We sought the biaxial strain in the (11-20) plane at which the maximum zone-centre phonon frequency without LO shift of RbYS2 (R-3m) reaches 261.98 cm⁻¹, within 0.70 cm⁻¹, using PET-OMAD-S calculations in UPET. Within this study, runs can be made at -2, -1, 0, +1 and +2 % and at no other setting.

We started at -2 %, which gives 274.37 cm⁻¹.

0 % was tried next, because the first run, made at the end of the range of settings, gave a value that was too high and left candidates on one side only. It gave 265.41 cm⁻¹.

The linear estimate from the last two runs is about +0.8 %. Choosing the nearest setting, +1 %, gives 262.21 cm⁻¹.

Since this result is within the tolerance, no further runs were needed. In total, the search took three runs.